The question addressed by these PET-OMat-S calculations in UPET 0.3.1 is at which biaxial strain in the (001) plane the mean nearest-neighbour distance of HfTi2Ni2Si3 (Pm) equals 2.402 Å, within a tolerance of 0.001 Å. Only the settings 0, +1, +2 and +3 % were available for the runs.

A first calculation at 0 % returns 2.392 Å.

At this point the result is too low. It is known that stretching a crystal usually moves its atoms apart. This points the search toward +2 %, where the value is 2.402 Å.

This is within the tolerance of the target, so the search ends here.